We seek, among 10 single layers, a crystal whose ionisation energy is 6.591 eV, to within 0.100 eV. Candidates are calculated one after another with HSEsol in VASP. The crystal structures had been relaxed beforehand with a different method, PBEsol. Earlier calculations give the band gap of every candidate. These values are collected in the following table.

\begin{tabular}{lr}
\hline
candidate & band gap (eV) \\
\hline
WS2 & 2.48 \\
InF & 2.36 \\
CaCdCl4 & 5.56 \\
ScCl3 & 5.46 \\
CaHgCl4 & 3.93 \\
Bi2S3 & 2.11 \\
CaZnCl4 & 5.74 \\
Sc2TeSe2 & 1.73 \\
W3MoS8 & 2.38 \\
PtSnS4 & 2.14 \\
\hline
\end{tabular}

Among single layers, a larger band gap has mostly gone with a higher ionisation energy in earlier results. The search uses this to choose among the candidates.

The first candidate is CaZnCl4. Its ionisation energy comes out as 8.938 eV. This is too high, so a crystal with a smaller band gap comes next. It is WS2, with a band gap of 2.48 eV, and it gives 6.131 eV. The next candidate, CaHgCl4, has a larger band gap of 3.93 eV, since the last result was too low. It gives 8.582 eV. After three runs, the search has not found the wanted crystal. The results and the guiding rule place its band gap between 2.48 eV and 3.93 eV, with 6.591 eV as the aim. No untried candidate falls in this interval. The nearest value came from WS2, with 6.131 eV.